Finding a crystal with a chosen maximum atomic spin moment among films that contain molybdenum

Which of 11 films that contain molybdenum had a maximum atomic spin moment of 0.85 μB, within 0.09 μB? To find out, we calculated the maximum atomic spin moment of one candidate at a time, using PBEsol in GPAW 26.7.0. The mean nearest-neighbour distance of each candidate was already known from earlier calculations. We listed these values in the table below.

\begin{tabular}{lrrr}
\hline
candidate & crystal structure & film & mean nearest-neighbour distance (Å) \\
\hline
Ni3Mo2Si4(111) & – & 9 Å, Mo at the surface & 2.3145 \\
Co5Mo4Si6(110) & – & 9 Å, Mo at the surface & 2.3013 \\
Fe7Mo2(001) & – & 13 Å, Mo at the surface & 2.4431 \\
NbWMo3C5(010) & – & 14 Å, Nb at the surface & 2.1507 \\
TaWMo3C5(010) & – & 14 Å, Ta at the surface & 2.1502 \\
CrMo2Sn6(0001) & – & 7 Å, Mo at the surface & 2.8039 \\
MnMo(010) & Cmmm & 8.5 Å & 2.5446 \\
NaMoF6(001) & Fm-3m & 8.3 Å & 1.9294 \\
VWMo3C5(010) & – & 14 Å, V at the surface & 2.1193 \\
VMo2Si5Ge(010) & Cm & 6.8 Å & 2.5412 \\
Co3Mo(111) & Cu3Au type & 4.1 Å & 2.3882 \\
\hline
\end{tabular}

Among films that contain molybdenum, a larger mean nearest-neighbour distance had mostly gone together with a larger maximum atomic spin moment in earlier results. This pattern helped us decide which candidate to try.

Our first calculation was for Fe7Mo2(001), which gave 2.41 μB.

Since the value was too high, the next candidate needed a smaller mean nearest-neighbour distance. We took VWMo3C5(010) (2.1193 Å), which gave 0.68 μB.

From a linear estimate through the last two points, the target lay near a mean nearest-neighbour distance of 2.1511 Å. The nearest candidate left was NbWMo3C5(010), with 2.1507 Å. Its result was 0.27 μB.

The calculation for NbWMo3C5(010) moved away from the target. This went against the rule of thumb, so the mean nearest-neighbour distance did not tell the whole story. The search continued. Since the value was too low, the next candidate needed a larger mean nearest-neighbour distance. We took Co5Mo4Si6(110) (2.3013 Å), which gave 0.19 μB.

Here the rule of thumb failed: the result for Co5Mo4Si6(110) was further from the target than before. Other things besides the mean nearest-neighbour distance played a part, so we went on. We were below the target. Following the rule of thumb, we tried Co3Mo(111), whose mean nearest-neighbour distance of 2.3882 Å is larger. The result was 0.85 μB.

This was the crystal we had been looking for, so the search stopped here.